For Sr5CdO6 (Pmmm), we search for the share of Sr replaced by Ba that gives a volume per atom of 19.30 Å³ within 0.20 Å³. The calculations use PBEsol in VASP 6.6.1. The available settings are 0, 40, 60, 80 and 100 %, and no others.

At 60 %, the first run yields 18.28 Å³. To find the direction from a value that is too low, we add a run at 100 %, which yields 19.30 Å³. With this value inside the tolerance, no further run is needed.